Here I looked for the biaxial strain in the (0001) plane that gives GaBAsP (R3m) a density of 4.567 g/cm³, allowing a deviation of 0.010 g/cm³. All runs used r2SCAN in VASP. Keep in mind that we can only run the calculations at -1.2, 0, +1.2 and +2.4 %, so the answer has to be one of those settings.

A first run at +1.2 % gives 4.479 g/cm³. The current result is too low, and stretching a crystal usually lowers its density. Putting those two together, the next setting to try was −1.2 %. It gave 4.664 g/cm³. A linear estimate from the last two runs suggests +0.1 %. I ran the nearest available setting, 0 %, and got 4.571 g/cm³. This result is within the tolerance, which ends the search.

If it helps, this table lists each run from the first to the last.

| strain (%) | density (g/cm³) |
|---|---|
| 1.2 | 4.479 |
| −1.2 | 4.664 |
| 0 | 4.571 |